The Debye temperature of crystals that contain calcium and the search for a target value

Sought: a crystal among 13 crystals that contain calcium with a Debye temperature of 382.7 K, to within 10.0 K. Calculations use r2SCAN in VASP, one candidate after another.

The mean atomic mass of each candidate is already known:

| candidate | structure | mean atomic mass (u) |
|---|---|---|
| Ca2SeS | P4/mmm | 47.8 |
| Sr2CaAsBr3 | P4/mmm | 75.7 |
| KCaF3 | cubic perovskite | 27.2 |
| CaIn | CsCl type | 77.4 |
| CaTeO4 | I4_1/a | 38.6 |
| CaCdF4 | P4/mmm | 38.1 |
| CaCd3F8 | Pm-3m | 44.1 |
| CaAs2O6 | P-31m | 31.8 |
| CaMgFeH6 | F-43m | 14.0 |
| CaMg3Se4 | Pm-3m | 53.6 |
| SrCa3 | Cu3Au type | 52.0 |
| Ca3SiO | Pm-3m | 32.9 |
| CaWO3 | cubic perovskite | 54.4 |

Among crystals that contain calcium, a higher mean atomic mass mostly goes with a lower Debye temperature, according to earlier results. The choice of candidate follows this.

The search starts with CaIn, which gives 250.0 K. That is too low, so a crystal with a lower mean atomic mass comes next: CaMg3Se4, with 53.6 u. It gives 380.6 K. This crystal meets the target within the tolerance, which ends the search.